Using Stillinger-Weber in LAMMPS 22 Jul 2025, we calculated the Debye temperature for one candidate at a time in order to find which of 10 crystals of three elements reaches 287.1 K within 2.0 K. The table below gives the volume per atom of every candidate as known from previous calculations.

| candidate | structure | volume per atom (Å³) |
|---|---|---|
| Zn7Se6S | Imm2 | 22.378 |
| CdHgS2 | Cm | 24.983 |
| Cd7Se2S5 | R3m | 25.625 |
| Zn5SeS4 | Imm2 | 20.512 |
| CdZnS2 | P3m1 | 22.160 |
| Cd2HgS3 | Imm2 | 24.934 |
| Zn5Se4S | I-4m2 | 22.233 |
| Zn6Se5S | Cm | 22.302 |
| Cd4TeS3 | P-4m2 | 26.890 |
| Hg2TeS | P-4m2 | 29.085 |

The selection relied on a trend seen in earlier results for crystals of three elements, in which a larger volume per atom usually accompanies a lower Debye temperature.

The search started with Hg2TeS, yielding 156.3 K.

To raise the value, a candidate with a smaller volume per atom was selected. CdZnS2, with 22.160 Å³, gave 343.8 K.

A linear estimate based on the two latest results puts the target near a volume per atom of 24.254 Å³. The nearest remaining candidate is Cd2HgS3, with 24.934 Å³, which yielded 279.5 K.

The result lies below the target. The next candidate, Zn6Se5S, has a smaller volume per atom (22.302 Å³) and gave 286.1 K.

This crystal thus satisfies the target of 287.1 K and concludes the search.